Selecting among crystals of space group P3m1 by their elastic constants C13

Among 11 crystals of space group P3m1, I look for an elastic constant C13 of 34.3 GPa within 2.0 GPa. Each candidate is calculated in turn with PBE in VASP.

From earlier calculations, I have the following values of mean nearest-neighbour distance for the candidates.

\begin{tabular}{lr}
\hline
candidate & mean nearest-neighbour distance (Å) \\
\hline
MgCd3Te4 & 2.8489 \\
GaBPN & 1.7863 \\
Mg2PI & 2.6632 \\
AlBPN & 1.7769 \\
ZnCd3Te4 & 2.7948 \\
Al2BSb2As & 2.3884 \\
LuYO3 & 2.2456 \\
Al4Sb3As & 2.6145 \\
InBPN & 1.8283 \\
AlNiCu & 2.4900 \\
AlGa2AsP2 & 2.4007 \\
\hline
\end{tabular}

Since earlier results for crystals of space group P3m1 mostly pair a larger mean nearest-neighbour distance with a lower elastic constant C13, I use the mean nearest-neighbour distance to pick which candidate to try.

For the first candidate, ZnCd3Te4, the calculation gives 23.1 GPa. With the result below the target, I move to Al4Sb3As, whose mean nearest-neighbour distance of 2.6145 Å is smaller. The calculation gives 25.1 GPa. Following a straight line through the last two results, the target should lie near a mean nearest-neighbour distance of 1.7851 Å. The closest remaining candidate, GaBPN at 1.7863 Å, gives 42.8 GPa. From a linear estimate based on the last two results, I expect the target near a mean nearest-neighbour distance of 2.1840 Å. The nearest remaining candidate is LuYO3, at 2.2456 Å, which yields 95.6 GPa. The result for LuYO3 moved away from the target, against the rule of thumb, so the mean nearest-neighbour distance is not all that matters. With the result above the target, I move to AlGa2AsP2, whose mean nearest-neighbour distance of 2.4007 Å is larger. The calculation gives 33.7 GPa. This crystal matches the target of 34.3 GPa within the tolerance, so it is the one I was looking for. The search took five runs.